We search 11 crystals that contain niobium for a density of states near the Fermi level of 0.295 states/eV per atom, with a tolerance of 0.020 states/eV per atom, calculating one candidate at a time with r2SCAN in the unnamed plane-wave code. From previous calculations we already know the mean nearest-neighbour distance of each candidate. These values are collected in the following table.

```
candidate   structure  mean nearest-neighbour distance (Å)
TaNbN2           Imm2                                 2.22
TiNbN2           Pmm2                                 2.18
NbPtRu2        P4/mmm                                 2.75
NbCo6Mo        P4/mmm                                 2.53
Zr2NbN3         P-3m1                                 2.25
Nb2CuRu        P4/mmm                                 2.72
Zr2HfNb2N5        R3m                                 2.24
TiNbSi3Ge          C2                                 2.56
TaNb3           Fm-3m                                 2.86
NbAlCuAg         P4mm                                 2.64
NbSi3Ge2C2       P3m1                                 2.05
```

Earlier results for crystals that contain niobium show that those with a larger mean nearest-neighbour distance mostly have a higher density of states near the Fermi level, and we use this to guide the choice.

The search begins with TiNbSi3Ge, for which the result is 0.247 states/eV per atom. This is too low, so the next candidate should have a larger mean nearest-neighbour distance: NbAlCuAg, with 2.64 Å. It gives 0.292 states/eV per atom. That is within the tolerance, so the search ends here after two runs.